Question: at which share of Mg replaced by Zn does the formation energy of Mg2SeS (I-42d) reach -1.037 eV/atom, within 0.020 eV/atom? Calculations with LDA in CP2K answer it. The set of possible settings is fixed. It consists of 0, 25, 50, 75 and 100 %.

The first run is at 25 %. It gives -1.162 eV/atom.

A second run is needed to find the direction, since the value is too low. At 75 % it gives -0.919 eV/atom.

Draw a straight line through the last two results. It meets the target at roughly 51 %. Next run: 50 %, giving -1.038 eV/atom.

The result is close enough to the target -1.037 eV/atom. No further run is needed.